### Screening crystals of space group P3_221 that contain oxygen for a target band gap

Goal: a band gap of 3.490 eV, within 0.100 eV, among 8 crystals of space group P3_221 that contain oxygen. Method PBE, program GPAW 26.7.0, one crystal per run. Structures relaxed beforehand with PBEsol. Candidates with their known mean atomic mass:

```
candidate  mean atomic mass (u)
AlPO4                     20.33
SiO2                      20.03
SnO2                      50.24
AlNO4                     17.50
AlSbO4                    35.46
HfO2                      70.16
AlAsO4                    27.65
CO2                       14.67
```

For crystals of space group P3_221 that contain oxygen, earlier results give a trend: where the mean atomic mass is higher, the band gap is mostly smaller. The choice of candidates follows this. First candidate: SiO2. Band gap: 5.850 eV. Above target. The next candidate, SnO2, has a higher mean atomic mass of 50.24 u and returns 1.801 eV. Linear estimate puts the mean atomic mass at about 37.64 u, so AlSbO4 (35.46 u) is next. It gives 2.752 eV. Below target, so lower mean atomic mass next: AlAsO4, mean atomic mass 27.65 u, gives 4.104 eV. Result of the search: none. The target was 3.490 eV, and the results together with the guiding rule narrowed the mean atomic mass of the wanted crystal to the range 27.65 u to 35.46 u. The untried candidates all lie outside it. Of the four runs made, the one for AlAsO4 came nearest, with 4.104 eV.